Ge2Sn3C (I-4m2): adjusting the biaxial strain in the (001) plane to reach a set volume per atom

Suppose we need Ge2Sn3C (I-4m2) with a volume per atom of 24.766 Å³, within 0.020 Å³. Which biaxial strain in the (001) plane achieves this? Calculations with MACE-MPA-0 in MACE 0.3.16 will tell. Calculations are available only at the following settings: 0, +0.75, +1.5 and +2.25 %.

The first run, at 0 %, gives 24.282 Å³. So far the result is too low. We know that stretching a crystal usually gives it more volume. Following that, the next run uses +1.5 % and yields 24.607 Å³. Fitting a straight line to the last two results puts the target at roughly +2.23 %. Running at +2.25 %, the nearest setting, gives 24.764 Å³. Here the result meets the target within the tolerance, and the search is complete after three runs.

The table below lists every run described above, in the order in which it was made.

| strain (%) | volume per atom (Å³) |
|---|---|
| 0 | 24.282 |
| 1.5 | 24.607 |
| 2.25 | 24.764 |